# Finding the share of S replaced by Se that gives HfS2 (single layer) a chosen band gap

The aim is to find the share of S replaced by Se that brings the band gap of HfS2 (single layer) to 1.31 eV, to within 0.03 eV. Each run is a calculation with vdW-DF-cx in Quantum ESPRESSO 7.5. Before these calculations, the structures were relaxed with a different method, PBE. Calculations are available only at 0, 25, 50, 75 and 100 %.

The calculation at 100 %, the first in the series, gives 0.65 eV. At the first setting, which lies at the edge of the range, the value was too low. The search continues on the only side left, with 75 %, and the result is 0.67 eV. That moved toward the target without reaching it. The next run goes further, to 50 %, and gives 0.69 eV. The value came closer but not close enough, so the search continues further, at 25 %. It gives 0.95 eV. Going further in the same direction, the next run is at 0 %, which gives 1.32 eV. That is close enough to the target of 1.31 eV, and the search stops here. To hit exactly 1.31 eV, interpolation between the runs suggests a setting of about 0.7 %.

The following table gives every run mentioned above, listed in the order they were made.

| share replaced (%) | band gap (eV) |
|---|---|
| 100 | 0.65 |
| 75 | 0.67 |
| 50 | 0.69 |
| 25 | 0.95 |
| 0 | 1.32 |